# Solution: choosing the share of Ag replaced by Cu that gives AgBr (zinc blende) its wanted shear modulus

The task is to find the share of Ag replaced by Cu at which AgBr (zinc blende) has a shear modulus of 5.05 GPa, within 0.40 GPa. The runs use PBEsol in the unnamed plane-wave code. At settings other than 0, 25, 50, 75 and 100 %, no runs are possible.

A first calculation at 100 % yields 12.74 GPa.

At the outermost setting the value was already too high. The remaining settings therefore all lie on one side, and 50 % comes next, giving 6.84 GPa.

Drawing a straight line through the last two results puts the target at about 35 %, so 25 % is run next and gives 5.18 GPa.

With 5.18 GPa at 25 %, the target of 5.05 GPa is met after three runs.